The question addressed is at which pressure the lattice parameter a of LiVSe2 (R-3m) comes to 3.5417 Å, within 0.0050 Å. It is answered with PBEsol calculations in the unnamed plane-wave code. Only the settings 0, 2, 4 and 6 GPa are available for runs.

The first run, at 0 GPa, gives 3.6372 Å. The value obtained so far is too high. Since pressure usually shortens the lattice parameters, 4 GPa was run next, and 3.5738 Å was obtained. By linear estimate, the target should be reached at about 6.0 GPa. The next run is therefore made at 6 GPa, which gives 3.5438 Å. With this, 3.5417 Å is reached within the tolerance, and no further setting is tried.